**Thickness of a film with (10-10) faces required for a target electron affinity in MgTe (wurtzite)**

At which thickness of a film with (10-10) faces does the electron affinity of MgTe (wurtzite) come to 3.068 eV, to within 0.008 eV? Calculations with HSE06@PBE in GPAW are used to find out. The input structures were relaxed with PBEsol prior to this work. Calculations are available only at the following settings: 4, 7.9, 11.9 and 15.8 Å.

The first run, at 4 Å, gives 2.654 eV.

The first run used a setting at one end of the range, and its result was too low. Only settings on one side of it remain, so 7.9 Å is run next. It gives 3.051 eV.

The target has not yet been reached in this direction, and 11.9 Å is tried next. The result is 3.052 eV.

Direction correct, step insufficient. The next run at 15.8 Å gives 3.073 eV.

The result is within the tolerance, so no further runs are needed. Total: four runs.